For In2O3 (Pbca), the biaxial strain in the (001) plane is sought at which the mean nearest-neighbour distance comes to 2.1255 Å (within 0.0020 Å). Calculations with PBE in VASP were used for this. Calculations can be carried out at -3, -1.5, 0, +1.5 and +3 % only.

A first calculation was made at +1.5 %, giving 2.1625 Å. The value so far is too high. Since stretching a crystal usually moves its atoms apart, the next run uses -1.5 %, which gives 2.1427 Å. A straight line through the last two runs reaches the target at about -4.1 %. The nearest available setting is -3 %, which gives 2.1265 Å. The target of 2.1255 Å is thus met within tolerance, and the search stops here.